**Looking for the right band gap among crystals that contain nitrogen**

Out of 14 crystals that contain nitrogen, which one comes to a band gap of 1.43 eV, within 0.10 eV? We check the candidates one after another with SCAN in GPAW. The structures themselves were not relaxed in these calculations. That step had been done earlier with PBEsol.

Each candidate's mean atomic mass is known in advance, as the table shows:

```
candidate  structure  mean atomic mass (u)
NaSnN         P6_3mc                    52
ZnSiN2          P3m1                    30
HfN        rock salt                    96
AlC2N           Pmm2                    16
Ga2PN            R3m                    46
Al2GaN3         P3m1                    28
AlIn2SbN2       P3m1                    68
ZrN        rock salt                    53
BC2N            Pmm2                    12
Sc5GaN6        P-6m2                    32
ScAlN2          P3m1                    25
InN        rock salt                    64
YScAl2N4        Pmm2                    30
Zr3CN            R-3                    60
```

Among crystals that contain nitrogen, a higher mean atomic mass has mostly gone together with a smaller band gap in earlier results. That helps decide which candidate to try. We start with ZrN, which comes out at 0.00 eV. The value lies below the target. A crystal with a lower mean atomic mass should help, so Al2GaN3 (28 u) is next, giving 3.55 eV. The linear estimate from the last two results is a mean atomic mass of about 43 u. That makes Ga2PN, with 46 u, the nearest remaining match, and it gives 0.00 eV. The last two results, joined by a straight line, reach the target at a mean atomic mass of about 39 u. Among the remaining crystals, Sc5GaN6 is nearest with 32 u, giving 1.43 eV. This crystal fits the target of 1.43 eV, and the search ends here.